### Tuning the mean nearest-neighbour distance of AlIn2AsP2 (Cm) through the strain along [010] under uniaxial stress

We determine, through calculations with PBEsol in VASP, the strain along [010] under uniaxial stress at which the mean nearest-neighbour distance of AlIn2AsP2 (Cm) equals 2.4500 Å within 0.0006 Å. Only the settings -2, -1, 0, +1 and +2 % were available for the calculations, and any answer must be drawn from them.

At 0 %, the initial run gives 2.4446 Å. The value so far was too low. Because stretching a crystal usually moves its atoms apart, the next run used +1 %, which gave 2.4474 Å.

Following a linear estimate of about +1.9 % from the last two runs, we take the closest available setting, +2 %, which gives 2.4502 Å. The result falls within the tolerance, which ends the search after three runs.